Screening crystals of space group R3 that contain nitrogen by minimum optical phonon frequency

Calculations in UPET with PET-OMat-S give the minimum optical phonon frequency of one candidate at a time. The search covers 8 crystals of space group R3 that contain nitrogen. The target is 114.2 cm⁻¹, within 3.0 cm⁻¹. From earlier calculations, we already have the bulk modulus for each candidate:

```
candidate  bulk modulus (GPa)
In8AsN7                  98.3
Si3Ge3N8                216.7
Si3Sn3N8                171.1
Hf3Si3N8                160.0
ZrHfMo4N6               290.8
B6PN5                   300.7
Ti3Si3N8                196.0
Zr3Si3N8                147.5
```

A rule from earlier results applies to crystals of space group R3 that contain nitrogen. Those with a higher bulk modulus mostly have a higher minimum optical phonon frequency. So the bulk modulus guides the choice.

1. Candidate one is Zr3Si3N8. Its calculated minimum optical phonon frequency is 106.0 cm⁻¹.
2. That is too low. So a crystal with a higher bulk modulus comes next: Si3Sn3N8, whose bulk modulus is 171.1 GPa. It gives 113.0 cm⁻¹.

Close enough. This is the crystal with a result near 114.2 cm⁻¹, and no more candidates are needed.